Calculations with MACE-MPA-0 in MACE 0.3.16 are used to find out which biaxial strain in the (110) plane brings the density of K3Ta2NbO9 (P4/mmm) to 5.86 g/cm³, to within 0.01 g/cm³. It should be kept in mind that runs are possible only at -1, 0, +1 and +2 %.

The value at 0 %, the first setting tried, is 6.02 g/cm³. Because stretching a crystal usually lowers its density, and the value at this point is too high, it makes sense to move to +2 %. This run gave 5.86 g/cm³. With this value inside the tolerance, the search is finished.